Using r2SCAN in VASP, I search for the strain along [110] under uniaxial stress that gives BAs (zinc blende) a band gap of 1.30 eV, with a tolerance of 0.01 eV. Calculations can be run at -2.25, -1.5, -0.75 and 0 %, but not at values in between or beyond these.

The run at 0 % comes first and gives 1.38 eV.

Because the first run, at the end of the range, gave a value that was too high, I could only move in one direction. I chose −1.5 % and obtained 1.21 eV.

From the last two runs, a linear estimate gives roughly −0.71 %. I use −0.75 %, as close as the settings allow, and get 1.30 eV.

That is within the tolerance, so the search stops here.